We determine the biaxial strain in the (001) plane at which the density of ZnBi (Pbca) reaches 8.41 g/cm³ to within 0.02 g/cm³, using PBEsol calculations in VASP 6.6.1. Runs are available exclusively at 0, +1.5, +3 and +4.5 %, and no intermediate settings were examined.

The first calculation, at 0 %, gives 8.67 g/cm³.

The present value is too high. Because stretching a crystal usually lowers its density, the appropriate next setting is +3 %, and this yields 8.42 g/cm³. As this matches 8.41 g/cm³ within the tolerance, the procedure is complete after two runs.